Finding a target density of states near the Fermi level among crystals that contain copper

Among 11 crystals that contain copper, we seek one whose density of states near the Fermi level is 0.32 states/eV per atom, to within 0.01 states/eV per atom. Runs in VASP with RPBE give the density of states near the Fermi level candidate by candidate. A prior relaxation with LDA supplies the structures used here.

Already known for each candidate is the mean atomic mass, listed here:

| candidate | structure | mean atomic mass (u) |
|---|---|---|
| Cu3Ag3Sn2 | Pmm2 | 94.0 |
| Fe2CoCu | Pmmm | 58.5 |
| Cu3AuAs2 | P-4m2 | 89.6 |
| Cu3PdAs2 | P-4m2 | 74.5 |
| Al2CoCu | P4/mmm | 44.1 |
| In2Cu3Ag3 | Pmm2 | 93.0 |
| Al2Cu3Ag3 | Pmm2 | 71.0 |
| Cu3Ag3Pb2 | Pmm2 | 116.1 |
| Cu3PtAs2 | P-4m2 | 89.3 |
| Cu3Ag3Sb2 | Pmm2 | 94.7 |
| NiCu3As2 | P-4m2 | 66.5 |

In crystals that contain copper, a higher mean atomic mass usually comes with a lower density of states near the Fermi level, according to earlier results. The search relies on this.

For Cu3Ag3Sn2, the first candidate, the calculation gives 0.25 states/eV per atom.

That is too low, so the next candidate has a lower mean atomic mass: Cu3PtAs2, at 89.3 u. It gives 0.37 states/eV per atom.

The value is too high. Next comes In2Cu3Ag3, with a higher mean atomic mass of 93.0 u, and it gives 0.31 states/eV per atom.

This crystal is the one the search looks for, and the search ends after three runs.